On the strain along [001] under uniaxial stress at which MgZn2Se3 (Imm2) attains a set band gap

Sought: the strain along [001] under uniaxial stress at which the band gap of MgZn2Se3 (Imm2) reaches 1.491 eV, within 0.006 eV. This is answered by calculations with PBEsol in GPAW. Only the settings 0, +1.5, +3 and +4.5 % can be used for runs.

The first run is made at 0 %. Result: 1.621 eV. An extreme setting was used first and produced a result above the target. Only one side of the range is left to search. +3 % gave 1.541 eV. The last two runs, joined by a straight line, point to about +4.9 %. At +4.5 %, the nearest available, 1.492 eV is obtained. This is within the tolerance of the target, and the search ends.

The runs are collected in the following table, in the order in which they were carried out.

```
strain (%)  band gap (eV)
0                   1.621
3                   1.541
4.5                 1.492
```